# Search over biaxial strain in the (001) plane for a target strain normal to the plane in SrCaTi2O6 (P4mm)

Using MACE with MACE-MPA-0, we locate the biaxial strain in the (001) plane at which SrCaTi2O6 (P4mm) reaches a strain normal to the plane of -2.1 % to within 0.6 %. The available settings are limited to -3, -1.5, +1.5 and +3 %.

The search begins at +3 %, which gives -3.4 %.

We know that a crystal that is stretched in a plane usually gets thinner across it. As the present value is too low, the search continues with -1.5 % and obtains 4.4 %.

We narrow the range between -1.5 % and +3 % with a run at +1.5 %, which yields -2.0 %.

This satisfies the tolerance, and the search concludes.

Interpolation between the runs gives about +1.61 % as the setting for exactly -2.1 %.